# Films that contain aluminium screened by electron affinity

Of 11 films that contain aluminium, one with an electron affinity of 2.674 eV, within 0.080 eV, is sought. Each candidate is calculated in turn with PBEsol in GPAW 26.7.0.

Values of band gap from earlier calculations are as follows.

```
candidate           crystal structure                    film  band gap (eV)
AlAs(110)                 zinc blende                  10.0 Å            0.7
Al2Ga3InSb6(10-10)               P31m                   6.6 Å            0.5
ScAl2B3N6(11-20)                    –  9 Å, Sc at the surface            2.1
Al3AsP2(11-20)                   P3m1                   9.8 Å            0.8
AlGa2Sb2As(11-20)                P3m1                   4.2 Å            1.3
AlBN2(11-20)                        –  8 Å, Al at the surface            2.4
Al2O3(11-20)                      R3m                   4.5 Å            2.9
Al4GaSb5(100)                    Imm2                   4.4 Å            1.3
AlInS3(11-20)                     R3c                  12.6 Å            1.0
Al2GaSb2As(100)                  Imm2                   8.5 Å            0.8
AlGa4As5(11-20)                   R3m                   4.0 Å            1.6
```

The choice is guided by earlier results for films that contain aluminium, in which those with a larger band gap mostly have a smaller electron affinity.

1. First, AlGa4As5(11-20). Result: 3.741 eV.
2. Too high. Next candidate, larger in band gap: AlBN2(11-20) (2.4 eV), with 2.654 eV.

This meets the target of 2.674 eV, so the search ends with this crystal.